# The Young's modulus of crystals that contain nitrogen and the search for a wanted value

This section searches 12 crystals that contain nitrogen for one with a Young's modulus of 244.91 GPa, to within 10.00 GPa. Candidates are calculated one at a time with r2SCAN in VASP. For each candidate, the volume per atom is already known from earlier calculations. These values are listed below.

```
candidate	structure	volume per atom (Å³)
Hf3AlN	Cmcm	16.5
ThBrN	P4/nmm	22.3
CsKY2Cd2N4	I-42m	23.8
ThN	rock salt	17.3
TiWN2	Pmm2	9.9
AcN	wurtzite	24.9
ZrHfN2	P4/mmm	11.8
In2AsN	P-4m2	21.4
In6AsN5	P31m	17.3
YScAlN3	P3m1	11.4
Y2AlN3	Immm	12.7
W3P2N	R32	13.1
```

The choice was guided by a trend seen in earlier results for crystals that contain nitrogen, namely that a larger volume per atom mostly comes with a lower Young's modulus.

Starting with YScAlN3, the calculated Young's modulus is 305.85 GPa.

With the result too high, W3P2N is chosen next for its larger volume per atom of 13.1 Å³. It gives 291.92 GPa.

The value exceeds the target, and the search therefore moves to a larger volume per atom. For ThN, with a volume per atom of 17.3 Å³, the result is 235.94 GPa.

The result agrees with the target of 244.91 GPa within the tolerance, and the search among the crystals ends here.